Which of 8 point defects in crystals that contain gallium has a maximum gap near the Fermi level of 1.175 eV, to within 0.040 eV? To answer this, candidates are calculated one after another with r2SCAN+D3(BJ), using the unnamed code.

For each candidate, the distance to the site's neighbours has been determined in earlier calculations. These values are as follows.

```
candidate,crystal structure,defect,mean distance to neighbours (Å)
Al3Ga5Se4S4,P3m1,"Te-doped, cell of 48 atoms",2.629
GaInTeSe,R3m,"I-doped, cell of 28 atoms",2.836
NbGaO4,P2/c,"Ta-doped, cell of 48 atoms",1.993
Ga3Se2S,P3m1,"Bi-doped, cell of 36 atoms",2.645
Ga3InTe2Se2,P3m1,11.1% Sn,2.674
Ga3InTeS3,P3m1,"Pb-doped, cell of 32 atoms",2.939
GaCuHg2S4,I-4,25% Ag,2.510
Y3Al2GaIn2N8,Cm,"Zr-doped, cell of 32 atoms",2.248
```

Among point defects in crystals that contain gallium, earlier results indicate that a larger distance to the site's neighbours mostly goes with a smaller maximum gap near the Fermi level. The selection of candidates is guided accordingly.

The first candidate is Ga3InTe2Se2 with 11.1% Sn, whose maximum gap near the Fermi level comes out as 0.743 eV. The last result is too low, so a crystal with a smaller distance to the site's neighbours was taken next: Te-doped Al3Ga5Se4S4, with a distance to the site's neighbours of 2.629 Å. It gave 1.152 eV. This identifies the crystal sought, and no further candidates need to be examined.